Search over pressure for the mean nearest-neighbour distance of RbLiMgF4 (P4/mmm)

Calculations with SevenNet-l3i5+D3(BJ) in SevenNet were used to find the pressure at which the mean nearest-neighbour distance of RbLiMgF4 (P4/mmm) came to 2.04 Å, to within 0.01 Å. Runs were available for 0, 2, 4 and 8 GPa, and only for these.

The search began at 0 GPa, which gave 2.13 Å. 4 GPa was run next and gave 2.08 Å. It lay on the side indicated by physics, since pressure usually brings the atoms closer together and the value so far had been too high.

The straight line through the last two points crossed the target at about 7.2 GPa. At 8 GPa, the nearest setting, the result was 2.05 Å. Since this met the target within the tolerance, the search was complete after three runs.